# Screening of films with (110) faces by surface energy

From a set of 13 films with (110) faces, a crystal with a surface energy of 0.563 J/m², allowing a deviation of 0.080 J/m², is to be found. Each candidate is calculated individually in GPAW at the PBEsol level.

The following table lists the mean nearest-neighbour distance of every candidate, as known from earlier calculations.

```
candidate,crystal structure,film,mean nearest-neighbour distance (Å)
LiBi(110),P4/mmm,4.7 Å,2.9149
NbBiTe4(110),Imma,5.7 Å,2.7012
MgCuSn(110),half-Heusler,10.9 Å,2.6307
ZrAu2(110),I4/mmm,5.0 Å,2.8349
ScInCu2(110),Heusler,8.9 Å,2.7015
TiNbCu4(110),Amm2,5.7 Å,2.4987
MnCo2Si(110),Heusler,7.9 Å,2.3569
SnS(110),rock salt,6.1 Å,2.7753
CsBr(110),CsCl type,9.0 Å,3.6434
Sc2InN3(110),I4/mmm,9.1 Å,2.1979
Al3CoNi2(110),P4/mmm,8.0 Å,2.4241
GeSnO4(110),I4_1md,6.9 Å,1.8973
NaPb(110),P4/mmm,9.5 Å,3.2662
```

In earlier results for films with (110) faces, the surface energy is mostly lower when the mean nearest-neighbour distance is larger. The selection of candidates is based on this.

The search starts with CsBr(110), which gives 0.153 J/m². A smaller mean nearest-neighbour distance is sought in the next candidate because the last result lies below the target. This leads to LiBi(110), with 2.9149 Å, which gives 0.533 J/m². The search ends here, since this crystal reaches the target of 0.563 J/m² within the tolerance after two runs.